**Selecting from crystals that contain aluminium by band gap**

Using VASP with revTPSS, candidates from 9 crystals that contain aluminium are calculated one by one until one has a band gap of 1.13 eV within 0.10 eV. Relaxation of the structures had been done with PBE ahead of these runs.

Already known for every candidate is its mean atomic mass, given here.

```
candidate         structure  mean atomic mass (u)
AlGa5P6                  Pm                 46.79
Al2SbAs               P-4m2                 62.66
Al2GaBN4               P3m1                 23.82
Y2AlIn2N5              Imm2                 50.45
AlInO3     cubic perovskite                 37.96
BaZrAl2O6               R32                 37.85
LaYAl2O6              P-3m1                 37.78
TaAlSi2O8             I-4m2                 32.67
Al3Ni                  R-3m                 34.91
```

Guiding the choice is a trend from earlier results for crystals that contain aluminium: those with a higher mean atomic mass mostly have a smaller band gap. Starting with Y2AlIn2N5 gives 1.31 eV. With the value too high, Al2SbAs is tried next for its higher mean atomic mass of 62.66 u. Result: 1.18 eV. This crystal is the one sought, matching 1.13 eV. The search ends after two runs.